Which of the crystals that contain bismuth has the wanted maximum zone-centre phonon frequency without LO shift

Search among 15 crystals that contain bismuth for one with a maximum zone-centre phonon frequency without LO shift of 643.0 cm⁻¹, with a tolerance of 30.0 cm⁻¹. The maximum zone-centre phonon frequency without LO shift of each candidate is calculated in turn, with SevenNet-l3i5 in SevenNet.

For guidance, the table gives the known mean atomic mass of every candidate.

```
candidate	structure	mean atomic mass (u)
InBiTeO	P4/nmm	117
Bi2I2NCl	P-4m2	120
Pd3Bi2O2	R-3m	110
AgBiTeO	P4/nmm	115
BiAsS4	I4_1/a	69
KNb2BiO6	P4/mmm	53
Ca2TaBiO6	P2_1/c	57
Sn2Pb4Bi2O13	Imm2	81
KCaZrBiO6	F-43m	48
BiSbTe3	Immm	143
Sr2NbBiO6	Pmm2	57
Cs2Pb3Bi	R-3m	183
LiNb2BiO6	P4/mmm	50
Al3BiAs2O12	C2	35
NbBiSb2O10	Pm	50
```

For crystals that contain bismuth, past results show a higher mean atomic mass usually together with a lower maximum zone-centre phonon frequency without LO shift. Candidates are picked accordingly.

A first calculation on Cs2Pb3Bi returns 60.1 cm⁻¹.

With the value too low, Sn2Pb4Bi2O13 comes next for its lower mean atomic mass of 81 u, and it gives 668.4 cm⁻¹.

This is the crystal we were looking for, so the search stops here.